Which of 12 crystals that contain ruthenium has a density of states near the Fermi level of 0.290 states/eV per atom, within 0.040 states/eV per atom? We compute the density of states near the Fermi level one candidate at a time with LDA (VWN) in FLEUR. Relaxation of the structures was done earlier with PBE.

The mean atomic mass is already known for all candidates:

| candidate | structure | mean atomic mass (u) |
|---|---|---|
| RuO2 | rutile | 44 |
| TiTaCoRu | P4mm | 97 |
| NbCo2Ru | P4/mmm | 78 |
| NiCuIrRu | Pmm2 | 104 |
| Al3Ru2 | I4/mmm | 57 |
| Ti2Cu3RuW2 | I4mm | 94 |
| CoRuSiGe | P4mm | 65 |
| Sr2ZrRuO6 | C2/m | 46 |
| RuW2 | P-3m1 | 156 |
| TiTaRu2 | P4/mmm | 108 |
| TiNbCoRu | P4mm | 75 |
| FeRu | CsCl type | 78 |

Following earlier results for crystals that contain ruthenium, in which a higher mean atomic mass mostly came with a higher density of states near the Fermi level, the choice is made accordingly. For TiTaRu2, the first candidate, the result is 0.842 states/eV per atom. Above the target, hence Al3Ru2 next, whose mean atomic mass of 57 u is lower. Result: 0.270 states/eV per atom. This lies close enough to the target of 0.290 states/eV per atom, which makes this crystal the answer.